**Search among crystals that contain zinc for a target elastic constant C11**

Which of 10 crystals that contain zinc has an elastic constant C11 of 92.65 GPa, within 4.00 GPa? The search answers this by calculating one candidate at a time with MACE-MPA-0 in MACE 0.3.16.

The following table gives the mean nearest-neighbour distance of each candidate. The values come from earlier calculations.

\begin{tabular}{lrr}
\hline
candidate & structure & mean nearest-neighbour distance (Å) \\
\hline
Hf2ZnPd & P4/mmm & 2.871 \\
TiZn & CsCl type & 2.718 \\
Sc4ZnCdO8 & F-43m & 2.097 \\
EuZn2AsP & P3m1 & 2.606 \\
ZnAlAsSe & R3m & 2.454 \\
Mg2Zn3CdSe6 & P3m1 & 2.534 \\
ZnIn2GeO6 & P-6m2 & 1.985 \\
ZnRe & CsCl type & 2.638 \\
Zn2Cd3CuO6 & P3m1 & 2.060 \\
Zn2CuO3 & I-4m2 & 1.994 \\
\hline
\end{tabular}

The choice of candidates is guided by earlier results. For crystals that contain zinc, those with a larger mean nearest-neighbour distance mostly have a lower elastic constant C11. The search starts with Zn2Cd3CuO6. The result is 133.68 GPa. Too high a value calls for a larger mean nearest-neighbour distance. The next candidate is Mg2Zn3CdSe6, at 2.534 Å. The result is 76.52 GPa. A linear estimate from the last two results gives a mean nearest-neighbour distance of about 2.400 Å. The closest remaining candidate is ZnAlAsSe, with 2.454 Å. Its result is 115.37 GPa. The search ends without a match. The results so far place the wanted mean nearest-neighbour distance between 2.454 Å and 2.534 Å. None of the untried candidates has a mean nearest-neighbour distance in that range. The closest result is that of Mg2Zn3CdSe6, at 76.52 GPa. The search used three runs in total.